The task is to find, among 15 crystals with the zinc-blende structure, a crystal whose lattice parameter a is 6.21 Å. A deviation of 0.09 Å is allowed. The calculations use MACE-MPA-0 in MACE 0.3.16, one crystal after another. Each candidate comes with a known mean atomic mass, shown in the table.

| candidate | mean atomic mass (u) |
|---|---|
| MoC | 54.0 |
| TiC | 29.9 |
| NiSi | 43.4 |
| SiSn | 73.4 |
| FeGe | 64.2 |
| TiS | 40.0 |
| CuBr | 71.7 |
| BiSb | 165.4 |
| InAs | 94.9 |
| MnSi | 41.5 |
| AgSe | 93.4 |
| AlN | 20.5 |
| TaC | 96.5 |
| CuO | 39.8 |
| PbSe | 143.1 |

For crystals with the zinc-blende structure, earlier results link the two properties: a higher mean atomic mass mostly comes with a larger lattice parameter a. This tells us which candidate to try. The search begins with NiSi, which gives 5.16 Å. Too low. We move to a higher mean atomic mass and choose InAs (94.9 u). This gives 6.20 Å. This crystal meets the target of 6.21 Å. We stop after two runs.